This report tracks a search: we vary the biaxial strain in the (0001) plane for Zn2NCl (R3m) until its mean nearest-neighbour distance reaches 2.036 Å within 0.001 Å, calculating with PBE+D3(BJ) in GPAW 26.7.0. We restrict the search to -2, -1, 0, +1 and +2 %, since the setup allows runs at these settings only.

We begin with a run at 0 %, which gives 2.049 Å.

The current value is too high, and stretching a crystal usually moves its atoms apart. The next run therefore uses -2 % and returns 2.036 Å. That meets the tolerance, and the search for 2.036 Å ends here.